## AlIr (CsCl type): setting mean nearest-neighbour distance by share of Ir replaced by Rh

Search over share of Ir replaced by Rh for AlIr (CsCl type). Target mean nearest-neighbour distance: 2.589 Å ± 0.001 Å. Method PET-OMAD-S, program UPET 0.3.1. Only 0, 25, 50, 75 and 100 % are open for calculation.

Run 1: 25 %, result 2.585 Å. Result too low, direction unknown. At 75 %: 2.576 Å. The last two runs put the target at about 3 % on a straight line. The closest setting, 0 %, gives 2.589 Å. That meets the target of 2.589 Å within tolerance. Search closed after three runs.